Which of 12 crystals that contain tin has a Young's modulus of 49 GPa, within 6 GPa? We calculate the Young's modulus one candidate at a time with SevenNet-l3i5 in SevenNet. For each candidate, the mean nearest-neighbour distance has already been calculated, and these values are collected in the following table.

```
candidate,structure,mean nearest-neighbour distance (Å)
NiRuSiSn,Pmn2_1,2.416
ZnSnAs2,R3m,2.541
SiSn,NiAs type,2.852
Si9Sn,I-4m2,2.399
Ni2AuSn,P-6m2,2.525
MgHgGeSnO6,R3,2.006
SnSiO3,Cm,1.807
Ge4Sn5C,R3m,2.517
Ba2SrSn3O9,Cmmm,2.246
Al2SnPbO6,P-3m1,1.958
TiGe2SnO6,P4/mmm,2.115
Fe3SnPb,R-3m,2.635
```

For crystals that contain tin, earlier results indicate that the Young's modulus is mostly lower where the mean nearest-neighbour distance is larger, and the search made use of this.

The first calculation, for Ni2AuSn, yields 65 GPa.

The value exceeds the target, so the next candidate has a larger mean nearest-neighbour distance. This is ZnSnAs2, with 2.541 Å, and it gives 46 GPa.

That places it within the tolerance, and the search concludes after two runs.